# Picking a crystal from the sheets that contain sulfur by its electron affinity

Target: an electron affinity of 4.3 eV, within 0.1 eV, among 9 sheets that contain sulfur. Calculations are HSE06+D3(BJ) in VASP, one candidate per run. The structures are not relaxed at this level. I took them from a PBE+D3(BJ) relaxation done beforehand. Earlier calculations give the following band gaps for the candidates:

| candidate | form | band gap (eV) |
|---|---|---|
| Sb4Se3S3 | 2 layers | 1.480 |
| Bi2Se2S | parallel, Se over Bi | 1.080 |
| SnS2 | 2 layers | 2.262 |
| SnSeS | 2 layers | 1.482 |
| BiSbS3 | 2 layers | 1.068 |
| InS | 2 layers | 2.270 |
| GaS | turned 180°, S over a hollow | 2.854 |
| Bi2S3 | parallel, S over Bi | 1.422 |
| Al2SeS | single layer | 2.873 |

Previous results for sheets that contain sulfur link a larger band gap with a smaller electron affinity in most cases, and I choose the next candidate with that in mind.

The first candidate is GaS, and its electron affinity comes out as 3.6 eV.

Below target. Next candidate: InS, band gap 2.270 eV, which is smaller. It gives 4.3 eV.

This is within tolerance, so the search ends here after two runs.